We looked for the biaxial strain in the (111) plane at which TiN (rock salt) has a mean nearest-neighbour distance of 2.1185 Å, to within 0.0010 Å, using PBEsol in VASP 6.6.1. Runs were only possible at 0, +0.8, +1.6 and +2.4 %.

At +0.8 %, the first calculation gave 2.1104 Å. Because stretching a crystal usually moves its atoms apart and the last result was too low, the next setting followed directly: +2.4 %. Its run gave 2.1256 Å. Drawing a straight line through the last two results put the target near +1.65 %. The closest setting we could use was +1.6 %. It gave 2.1179 Å. With that, the target was met and the search was closed.

The runs described above are collected in the following table, in the order they were made.

```
strain (%)	mean nearest-neighbour distance (Å)
0.8	2.1104
2.4	2.1256
1.6	2.1179
```